### Screening Fermi velocities of crystals of space group P4/mmm that contain gold

This entry looks for a Fermi velocity of 6.07 ×10⁵ m/s, to within 0.30 ×10⁵ m/s, among 14 crystals of space group P4/mmm that contain gold, calculating one candidate at a time with PBEsol in VASP 6.6.1.

Earlier calculations already give the volume per atom of every candidate, listed below.

| candidate | volume per atom (Å³) |
|---|---|
| Zn2CoAu | 13.3 |
| InNiAu2 | 16.1 |
| Cu2AuSn | 15.4 |
| CuAu3 | 15.6 |
| ZnNiAu2 | 14.4 |
| Zn2CrAu | 14.6 |
| Au2HgN | 22.0 |
| TiCu2Au | 14.0 |
| FeAuPt2 | 14.8 |
| AuPd2Sn | 16.5 |
| NbAu3 | 17.0 |
| Mg2AgAu | 17.4 |
| V2CrAu | 13.5 |
| AuBi3 | 30.1 |

Within crystals of space group P4/mmm that contain gold, earlier results mostly pair a larger volume per atom with a higher Fermi velocity. The selection follows this.

The search starts with Mg2AgAu, whose Fermi velocity comes out at 12.17 ×10⁵ m/s.

Too high. Next is Zn2CoAu, which has a smaller volume per atom (13.3 Å³), giving 4.39 ×10⁵ m/s.

The linear estimate from the last two results is a volume per atom of about 14.2 Å³. Of the crystals left, TiCu2Au, at 14.0 Å³, is nearest, and it gives 2.59 ×10⁵ m/s.

Against expectation, TiCu2Au lands further from the target. Clearly volume per atom is not the only factor, and the search continues. With the value too low, NbAu3 comes next for its larger volume per atom of 17.0 Å³, and it gives 6.21 ×10⁵ m/s.

Close enough to 6.07 ×10⁵ m/s. This crystal is the one, found after four runs.